# Log: maximum zone-centre phonon frequency without LO shift of Be (hcp) as a function of pressure

Target for Be (hcp): a maximum zone-centre phonon frequency without LO shift of 740 cm⁻¹, within 2 cm⁻¹. I change the pressure and calculate each setting with PBEsol in VASP. For this, I am restricted to runs at 0, 1.5, 3, 4.5 and 6 GPa.

I started at 1.5 GPa and got 708 cm⁻¹.

The value is below the target. To find out which way to move, I ran 0 GPa, which gives 696 cm⁻¹.

The linear estimate from the last two runs is about 5.5 GPa. I used 6 GPa, the closest setting, and got 740 cm⁻¹.

Good enough: the result is within tolerance, and I made three runs in total.